The aim was to find the biaxial strain in the (001) plane at which the in-plane stress of Si4Ge3SnC2 (Cm) reached -4.8 GPa, within 0.4 GPa. Each run was an r2SCAN calculation in the unnamed code. The settings open to the runs were limited to -2, -1, +1 and +2 %.

The starting point was +1 %, where the value came out as 2.2 GPa. At this point the result was too high. It is known that more stretching needs more tensile stress, so the search moved to -1 %. This gave -2.3 GPa.

The straight line through the two latest points met the target at about -2.1 %. At -2 %, the nearest available setting, the result was -4.7 GPa. That value was close enough to -4.8 GPa, and the search stopped there, having taken three runs.